**Density of YbSi (Cmcm) as a function of biaxial strain in the (100) plane**

For YbSi (Cmcm), the biaxial strain in the (100) plane is varied until the density lies within 0.01 g/cm³ of 7.10 g/cm³. The density at each setting is calculated with r2SCAN in VASP. Runs are available only at 0, +1, +2 and +3 %.

We begin at 0 % and obtain 7.29 g/cm³. The result so far is too high. Since stretching a crystal usually lowers its density, the next run uses +1 %, which gives 7.20 g/cm³. From the last two runs, a straight line places the target at roughly +2.1 %, so the nearest available setting, +2 %, is run next and gives 7.10 g/cm³. The value falls inside the tolerance, and the search ends here.